**Adjustment of strain along [11-20] under uniaxial stress to obtain a prescribed minimum direct gap for SrBi2O6 (P-31m)**

The strain along [11-20] under uniaxial stress at which the minimum direct gap of SrBi2O6 (P-31m) equals 3.048 eV within 0.010 eV is sought. Calculations are carried out with G0W0@r2SCAN in VASP. These calculations were performed on structures that had already been relaxed at the r2SCAN level. No setting other than 0, +1, +2 and +3 % can be used in a run.

A first calculation at 0 % yields 3.118 eV. The first run was made at the extreme setting of the range, and the value obtained there was too high. Only settings on one side remain, so +2 % is run next. It gives 2.982 eV. A linear estimate places the target at about +1.0 %. Since +1 % is the nearest setting available, the next run is made there, with a result of 3.052 eV. This result is accepted as within the tolerance, and the search is concluded.

For reference, all runs are tabulated below in order of execution.

```
strain (%)  minimum direct gap (eV)
0                             3.118
2                             2.982
1                             3.052
```